Fe2Co2Ni3Pt (Pmm2): finding the strain along [100] under uniaxial stress that gives a chosen mean nearest-neighbour distance

Which strain along [100] under uniaxial stress brings the mean nearest-neighbour distance of Fe2Co2Ni3Pt (Pmm2) to 2.4808 Å, within 0.0007 Å? Calculations with SevenNet-0, carried out in SevenNet 0.13.0, settle this. Runs are possible at -2.4, -1.6, -0.8 and 0 % and at no other setting.

At 0 %, the calculation yields 2.4953 Å.

At this stage the value is too high. Because stretching a crystal usually moves its atoms apart, the search moves to −0.8 %. The result is 2.4904 Å.

By a linear estimate, the target lies at about −2.37 %. The closest setting we can use is −2.4 %, which gives 2.4812 Å.

This meets the target of 2.4808 Å. The setting is −2.4 %, with a value of 2.4812 Å, found after three runs.